Which of 9 crystals of three elements has a bulk modulus of 135.0 GPa, within 6.0 GPa? We calculate the bulk modulus for one candidate at a time, with PET-OMat-S in UPET 0.3.1. Earlier calculations have already provided the mean nearest-neighbour distance of every candidate:

```
candidate         mean nearest-neighbour distance (Å)
GaAlSb2 (Pmn2_1)                                 2.69
Li4SeS (R-3m)                                    2.50
Mg6Te5Se (C2/m)                                  2.88
Sc5In2N7 (C2/m)                                  2.24
Ga5Sb4As (R3m)                                   2.63
Sb4Te5Se (Cm)                                    2.98
Ta4MoC5 (R-3m)                                   2.22
Mg3ZnN (Pm-3m)                                   2.32
Co4NiSi10 (R-3m)                                 2.31
```

Earlier results show that for crystals of three elements the mean nearest-neighbour distance and the bulk modulus mostly move in opposite directions: a larger mean nearest-neighbour distance, a lower bulk modulus. The choice follows this rule. The first calculation, for Mg3ZnN, gives 74.0 GPa. This is too low, so next is a crystal with a smaller mean nearest-neighbour distance: Ta4MoC5, with 2.22 Å. It gives 318.4 GPa. A straight line through the last two results puts the target at a mean nearest-neighbour distance of about 2.30 Å. Of the remaining candidates, Co4NiSi10 comes nearest (2.31 Å) and gives 167.8 GPa. With all three runs done, the search has not reached its target of 135.0 GPa. The mean nearest-neighbour distance sought should fall between 2.31 Å and 2.32 Å, as the results and the search rule indicate, but the untried candidates all lie outside that range. The closest value, 167.8 GPa, belongs to Co4NiSi10.